**Finding the biaxial strain in the (001) plane at which Ca4Sb2O (I4/mmm) reaches a given minimum direct gap**

We wish to determine the biaxial strain in the (001) plane for which Ca4Sb2O (I4/mmm) has a minimum direct gap of 1.026 eV, allowing a tolerance of 0.008 eV. Each trial is a calculation with WC, carried out in FLEUR MaX-R8.1. The geometries were not optimized anew: they had been relaxed beforehand with PBEsol. The search is restricted to the settings at which runs can be performed, namely -3, -2, -1 and 0 %.

The first run, at -2 %, gives 1.043 eV. The result lies above the target. To learn in which direction to move, we make a second run at -1 % and obtain 1.081 eV.

The last step went in the wrong direction, so the next run is made on the other side, at -3 %. It gives 1.001 eV. The search ends without a suitable setting. The results for -3 % and -2 %, which are adjacent settings, lie on either side of 1.026 eV, yet neither is within the tolerance. Of the two, -2 % comes closest, giving 1.043 eV. Interpolating linearly between them, one would reach the target at about -2.4 %.